## Search over biaxial strain in the (100) plane for a chosen mean nearest-neighbour distance of TiCu (P4/nmm)

Aim of these runs: find the biaxial strain in the (100) plane at which the mean nearest-neighbour distance of TiCu (P4/nmm) comes to 2.592 Å within 0.001 Å. Method: optB88-vdW, program: VASP 6.6.1. The settings available to me are -2.4, -1.2, 0, +1.2 and +2.4 %, and no others.

I start at 0 %, which gives 2.598 Å.

The last result is too high, and stretching a crystal usually moves its atoms apart. I therefore chose -2.4 % as the next setting. Result: 2.588 Å.

Drawing a straight line through the last two results, I expect the target near -1.4 %. I run the closest setting, -1.2 %, and get 2.592 Å.

This is close enough to 2.592 Å, and the search ends.